The aim is to establish, by r2SCAN calculations in VASP 6.6.1, the strain along [0001] under uniaxial stress at which the density of MoN (P6_3/mmc) equals 9.04 g/cm³ to within 0.01 g/cm³. Runs are limited to 0, +0.8, +1.6 and +2.4 %, and no intermediate settings are available.

Starting at 0 %, the value obtained is 9.10 g/cm³. With the current result too high, the search moves to +0.8 %, because stretching a crystal usually lowers its density. The new value is 9.07 g/cm³. A straight line through the last two runs reaches the target at about +1.60 %. The nearest available setting is +1.6 %, which gives 9.03 g/cm³. This is within tolerance of the target, so the search ends after three runs.